We determine, with RPBE in ABINIT, the biaxial strain in the (0001) plane at which Li2TaNbS6 (R3) attains a band gap of 0.909 eV to within 0.006 eV. Structures were relaxed beforehand with PBE. The accessible settings are restricted to -2, -1, 0, +1 and +2 %.

The run at 0 % returns 0.894 eV. This is too low, and one run does not show the direction, so a second run follows at +2 %. It gives 0.955 eV.

The target lies between the results at 0 % and +2 %, so +1 % is tried next. It gives 0.926 eV. Settings 0 % and +1 % are neighbours whose results enclose the target of 0.909 eV. Neither is within tolerance, so no setting qualifies. The closest result, 0.894 eV, comes from 0 %. A linear estimate places the target at about +0.5 %.